### Selecting among crystals of four elements by electronic permittivity

Which of the 8 crystals of four elements has an electronic permittivity of 6.666? A result within 0.100 is accepted, and the electronic permittivity is obtained for each candidate separately from PBEsol calculations in VASP. Earlier calculations give the minimum direct gap of the candidates, which is tabulated below.

```
candidate          minimum direct gap (eV)
TiSi2SnO8 (I-4m2)                    2.973
Cd2MoSiO7 (Cm)                       2.415
Na2AlGaO4 (C2/m)                     4.029
Zr2HfTiO8 (I-42m)                    3.543
Y3Al2InN6 (P31m)                     1.318
Al4GaInP6 (P3m1)                     1.417
CaLi2PbO4 (I-42m)                    1.687
LuMgScO4 (I4mm)                      3.055
```

Among crystals of four elements, a larger minimum direct gap has mostly been found to go with a lower electronic permittivity. The choice of candidates is guided accordingly.

The first candidate is TiSi2SnO8, and its electronic permittivity is found to be 4.788. This is too low, so a crystal with a smaller minimum direct gap is taken next: CaLi2PbO4, whose minimum direct gap is 1.687 eV. It gives 4.658. The outcome for CaLi2PbO4 moves away from the target, so the minimum direct gap is seen to be an imperfect guide. The search is continued with the remaining candidates. A value below the target calls for a crystal with a smaller minimum direct gap. The choice falls on Y3Al2InN6 (1.318 eV), which yields 6.688. The search is concluded here, as this crystal gives the required value.